The aim is to find the thickness of a film with (110) faces that brings the density of states near the Fermi level of HfC (rock salt) to 0.488 states/eV per atom, with a tolerance of 0.010 states/eV per atom. Runs were done with LDA in VASP 6.6.1. Apart from 4.8, 9.7, 14.5 and 19.4 Å, no settings are accessible to the runs.

A first calculation was made at 14.5 Å, giving 0.316 states/eV per atom. This is too low, and from one run the direction to go is not known, so a second run is made at 9.7 Å. It gives 0.321 states/eV per atom.

The change was in the right direction but too small, so the next run was made further on, at 4.8 Å. This gives 0.493 states/eV per atom. With this, the tolerance is satisfied and the search was stopped.